**Finding the pressure that gives LiNbO3 (R3c) a chosen volume per atom**

For LiNbO3 (R3c), the pressure is sought at which the volume per atom comes to 9.442 Å³ (within 0.050 Å³). The runs use PBEsol in Quantum ESPRESSO 7.5. The accessible settings are limited to 0, 4, 8 and 16 GPa.

The first run, at 0 GPa, gives 10.521 Å³. 8 GPa is chosen next, because the value is too high and pressure lowers the volume per atom. It gives 9.903 Å³. By a straight line through the last two points, the target lies at about 14.0 GPa. 16 GPa is nearest and gives 9.431 Å³. That is within the tolerance. The search stops here, after three runs.